## Finding the biaxial strain in the (001) plane that gives WMoO6 (Fm-3m) a chosen volume per atom

Calculations with r2SCAN in GPAW are used to find the biaxial strain in the (001) plane at which the volume per atom of WMoO6 (Fm-3m) comes to 14.20 Å³, within 0.06 Å³. Runs are possible at -2.4, -1.2, 0, +1.2 and +2.4 %, and not at any setting in between.

Starting at 0 %, the calculation gives 13.59 Å³. It is known that stretching a crystal usually gives it more volume. As the value obtained so far is too low, the search moves to +2.4 %, and the result there is 14.20 Å³. This is close enough to the target to fall within the tolerance, and the search finishes with two runs.